Here it is shown how one of 12 crystals that contain lead can be found with an elastic constant C13 within 3 GPa of 35 GPa. Each calculation is made with SevenNet-0 in SevenNet and covers a single candidate. Earlier calculations have provided the volume per atom of all candidates. They are collected in the following table.

| candidate | structure | volume per atom (Å³) |
|---|---|---|
| Sr2ZrPbO6 | P4mm | 15.4 |
| CaSn2PbO6 | P4/mmm | 13.7 |
| TaPb2BiO6 | R-3 | 15.6 |
| Ba2Hf3PbO9 | P4/mmm | 14.7 |
| Cd3PbSe4 | R3m | 32.1 |
| La2SnPbO6 | R-3 | 16.5 |
| GePb3S4 | P4/mmm | 25.7 |
| Pb2TeSe | P4/mmm | 32.9 |
| SnPb2Se3 | P-3m1 | 29.3 |
| MgPbSe2 | R-3m | 25.3 |
| NbAlPb2O6 | P4/mmm | 12.7 |
| Ba4PbO5 | I4/mmm | 21.3 |

From earlier results it is known that, for crystals that contain lead, the elastic constant C13 is mostly lower when the volume per atom is larger. This rule, which is limited to crystals that contain lead, is followed here.

The first candidate is TaPb2BiO6, for which an elastic constant C13 of 76 GPa is obtained. This result is too high, so a crystal with a larger volume per atom is chosen next: MgPbSe2, whose volume per atom is 25.3 Å³. It gives 47 GPa. By a linear estimate through the last two points, a volume per atom of about 29.3 Å³ would be needed. Of the candidates not yet calculated, SnPb2Se3 comes nearest, at 29.3 Å³, and its result is 36 GPa. This result lies within the tolerance, and the search among the crystals is stopped here after three runs.